Finding the share of In replaced by Al that gives In4BP5 (Cm) a chosen lattice parameter a

What share of In replaced by Al brings the lattice parameter a of In4BP5 (Cm) to 13.18 Å? We accept anything within 0.04 Å and find it with SevenNet-0 calculations in SevenNet. The settings we can run are 0, 25, 50, 75 and 100 %, and those are the only ones available to us.

The first run is at 75 %, and it gives 12.68 Å. The result is too low, and we need a second point to know which way to move. At 100 % we get 12.41 Å.

The linear estimate from the last two runs is about 29 %. We take 25 %, the nearest setting we have, which gives 13.16 Å. This is close enough to 13.18 Å, and we can stop after three runs.

Every run mentioned so far appears in the table below, earliest first.

| share replaced (%) | a (Å) |
|---|---|
| 75 | 12.68 |
| 100 | 12.41 |
| 25 | 13.16 |